**Finding the share of N replaced by C at which TaNbN2 (C2) reaches a given density of states near the Fermi level**

The density of states near the Fermi level of TaNbN2 (C2) should reach 0.14 states/eV per atom, within 0.02 states/eV per atom. The share of N replaced by C needed for this is found from PBE calculations in VASP 6.6.1. Calculations are available only at the following settings: 0, 33.3, 66.7, 83.3 and 100 %.

The search begins at 66.7 %, with a result of 0.43 states/eV per atom. A second run is needed to find the direction, since the value is too high. At 33.3 % it gives 0.24 states/eV per atom. Drawing a straight line through the last two results puts the target near 16 %. At 0 %, the nearest setting, the value is 0.13 states/eV per atom. With this value inside the tolerance, the search is complete after three runs.